Target: a band gap of 3.787 eV, within 0.100 eV. Candidates: 14 crystals that contain tin. Each is calculated in turn with SCAN in VASP 6.6.1. The calculations used structures relaxed earlier with PBEsol. Known mean atomic masses of the candidates:

```
candidate,structure,mean atomic mass (u)
SnAsO3,Fm-3m,48.3
Rb2CaSnBrCl5,Amm2,58.7
SiSn3O8,Pmm2,42.7
HfSnPb2O6,P4/mmm,80.8
BaSn2PbO6,P4/mmm,67.8
ZnSnTe2,P4/mmm,109.8
Li4SiSnP4,Amm2,29.8
Si2Ge3Sn,P3m1,65.5
Sr3ZrSn2O9,Cmmm,49.0
Sr2ZrSnO6,Pmm2,48.1
Li8SnO6,R-3,18.0
Si2SnCO8,P-4m2,26.2
SrCa6Sn,P4/mmm,55.8
Hf4Sn3,P6/mmm,152.9
```

Among crystals that contain tin, a higher mean atomic mass mostly goes with a smaller band gap. Earlier results show this. The search uses it as a guide. Run 1: Li8SnO6. Result: 4.713 eV. Too high. The next pick is Li4SiSnP4, whose mean atomic mass is higher, at 29.8 u. It gives 0.000 eV. The last two results define a straight line. It reaches the target near a mean atomic mass of 20.3 u. Si2SnCO8 is the nearest candidate left, at 26.2 u. It gives 3.743 eV. The tolerance is met. This crystal is the result of the search.